Our target is a lattice parameter a of 5.591 Å for AlFe3 (Fm-3m), within 0.005 Å. We vary the pressure and calculate each setting with PBEsol in GPAW 26.7.0. We restrict the search to 0, 2.5, 5 and 10 GPa, since these are the only settings at which a run is possible.

We start with 2.5 GPa and obtain 5.661 Å.

The value so far is too high. Since pressure usually shortens the lattice parameters, we move to 5 GPa, which gives 5.638 Å.

We fit a straight line to the last two runs and read off about 10.1 GPa. The run at 10 GPa, nearest to that, gives 5.592 Å.

This is within the tolerance, so the search stops here.